The question addressed is which thickness of a film with (001) faces brings the mean nearest-neighbour distance of Ta2VC3 (Immm) to 2.1427 Å, within 0.0010 Å. Answers are obtained from MACE-MPA-0 calculations carried out in MACE. Calculations are available only at the following settings: 4.7, 9.3, 14 and 18.6 Å.

The search begins at 14 Å, where the result is 2.1368 Å. This is below the target, and a single run does not show in which direction to move. A second run is therefore made at 18.6 Å, giving 2.1429 Å. With this result inside the tolerance, the search is complete after two runs.